## Searching sheets that contain gallium for a target ionisation energy

Among 11 sheets that contain gallium, the search looks for an ionisation energy of 5.46 eV, within 0.03 eV. Each candidate receives its own calculation with PBE+D3(BJ) in CP2K.

For each candidate, the band gap is already known from earlier calculations:

\begin{tabular}{lrr}
\hline
candidate & form & band gap (eV) \\
\hline
GaSe & turned 180°, Se over Ga & 1.51 \\
GaInTeSe & 2 layers & 0.88 \\
Ga2SeS & 2 layers & 1.72 \\
Ga8Se7S & single layer & 2.04 \\
Ga2Te2ICl & 2 layers & 1.60 \\
GaTe & 4 layers & 0.48 \\
GaS & 2 layers & 2.07 \\
Ga3TeSe2 & 2 layers & 1.23 \\
LiGaCl4 & single layer & 3.28 \\
GaP & single layer & 1.16 \\
Ga4TeSe2S & 2 layers & 1.34 \\
\hline
\end{tabular}

Among sheets that contain gallium, a larger band gap mostly goes with a higher ionisation energy, according to earlier results. The search uses this to choose candidates.

A calculation for GaS, the first candidate, gives an ionisation energy of 5.89 eV. That is too high, so the next candidate has a smaller band gap: Ga2Te2ICl, with a band gap of 1.60 eV. It gives 5.67 eV. A straight line through the last two results puts the target at a band gap of about 1.15 eV. Among the remaining candidates, GaP comes nearest (1.16 eV) and gives 5.31 eV. The last two results, joined by a straight line, point to a band gap of about 1.34 eV. Ga4TeSe2S (1.34 eV) lies nearest and gives 5.02 eV. Contrary to the rule of thumb, the value for Ga4TeSe2S lies further from the target, so other factors besides the band gap play a part. Since the value lies below the target, the search picks GaSe, whose band gap of 1.51 eV is larger. It gives 5.47 eV. With this match, the search concludes after five runs.